The aim is to find, among 12 crystals that contain zinc, one with an elastic constant C33 of 171.5 GPa ± 4.0 GPa. Candidates are calculated one by one with MACE-MPA-0 in MACE 0.3.16.

The table below lists the volume per atom of each candidate from earlier calculations.

| candidate | structure | volume per atom (Å³) |
|---|---|---|
| ZnCuO2 | P3m1 | 12.060 |
| Mg6Zn2BN | P4/mmm | 16.739 |
| Mg2Zn2Te3Se | R3m | 30.649 |
| MgZn5O6 | P3m1 | 12.372 |
| Zn2SO | P4/mmm | 13.181 |
| Zn3HgSeS3 | P3m1 | 22.671 |
| Mg2ZnCdTe4 | R3m | 33.847 |
| ZnSnBi2O6 | R3 | 14.020 |
| K4ZnAsP | R3m | 35.729 |
| CaZn2O3 | I-4m2 | 14.072 |
| Y3Zn2Cu | P4/mmm | 22.345 |
| LiZn7 | P-6m2 | 14.704 |

The choice is guided by earlier results for crystals that contain zinc. In these, the elastic constant C33 is mostly lower where the volume per atom is larger.

A first calculation on ZnSnBi2O6 gives 106.6 GPa. The result falls short of the target. We move to ZnCuO2, with a smaller volume per atom of 12.060 Å³, and get 172.1 GPa. This meets the target of 171.5 GPa. The search ends here.